# Search over strain along [0001] under uniaxial stress for a target band gap in GaInSeS (P-6m2)

The task for GaInSeS (P-6m2) is to find the strain along [0001] under uniaxial stress that brings its band gap to 1.267 eV, within 0.010 eV, using HSE06@PBE calculations in GPAW. No relaxation was part of these runs. The structures had already been relaxed with PBE+D3(BJ). We can run at -3, -2, -1 and 0 %, with nothing in between.

A first run is made at 0 % and gives 1.345 eV.

With the starting run at the edge of the range and its value too high, all remaining candidates lie on one side. Result for −2 %: 1.181 eV.

Drawing a straight line through the two latest results puts the target at about −1.0 %, so −1 % is used as the nearest available setting. Result: 1.264 eV.

This meets the tolerance. Search finished.

The table below collects every run so far, in order of execution.

```
strain (%)  band gap (eV)
0                   1.345
−2                  1.181
−1                  1.264
```